Among 9 crystals of three elements, the aim is an elastic constant C11 of 114.22 GPa within 6.00 GPa. Candidates are calculated one after another with PBE+D3(BJ) in the unnamed plane-wave code. Known values of volume per atom, from earlier calculations, are collected in the table below for all candidates.

```
candidate  structure  volume per atom (Å³)
HfSnTe4        P-3m1                30.168
In2SeS          P3m1                27.926
Sc2I3Br3          R3                33.685
HfTiSe4        P-3m1                22.376
TiTeSe          P3m1                23.021
HfSnSe4        P-3m1                25.055
HfSnS4         P-3m1                22.125
MoSeS          P-3m1                18.497
WMoO4          P-3m1                11.483
```

Earlier results for crystals of three elements show that those with a larger volume per atom mostly have a lower elastic constant C11. This guides the choice of candidates.

The first candidate is Sc2I3Br3, with an elastic constant C11 of 37.59 GPa.

Since the result is too low, the next candidate has a smaller volume per atom. HfSnTe4, with 30.168 Å³, gives 71.53 GPa.

Linear estimate from the last two results: a volume per atom of about 25.744 Å³. Nearest among those left is HfSnSe4 with 25.055 Å³. Its result is 112.36 GPa.

Since the result falls within the tolerance of the target, this crystal is the answer and the search ends.